The aim is to find the pressure at which TiWO5 (I4mm) has a band gap of 1.227 eV, within 0.020 eV. The band gap is calculated with r2SCAN in VASP. The settings at which a run can be performed are 0, 4, 8, 12 and 16 GPa, and no intermediate values are available.

The first run, at 0 GPa, gives 1.082 eV.

The first run used the outermost setting and gave a value that is too low. Only settings on one side remain, so the next run uses 4 GPa. It gives 1.153 eV.

Fitting a straight line to the last two results puts the target near 8.2 GPa. The run is made at 8 GPa, the nearest available setting, and gives 1.231 eV.

The result matches 1.227 eV within the tolerance. The search ends here.